The aim is to locate the biaxial strain in the (100) plane for which Al2GaInO6 (Cm) has a band gap of 4.452 eV, accurate to 0.020 eV, and GPAW calculations at the HSE06@PBE level serve this purpose. Structural relaxation preceded the calculations and was performed with PBEsol. Because runs can be performed only at 0, +1.5, +3 and +4.5 %, the discussion that follows is confined to these settings.

The search begins at 0 %, where the result is 4.592 eV.

A value that is too high at the very end of the range leaves only the settings on one side to be tried, and the search accordingly moved to +1.5 %, where the result was 4.449 eV.

As this result falls within the tolerance around the target of 4.452 eV, the search stopped at this point.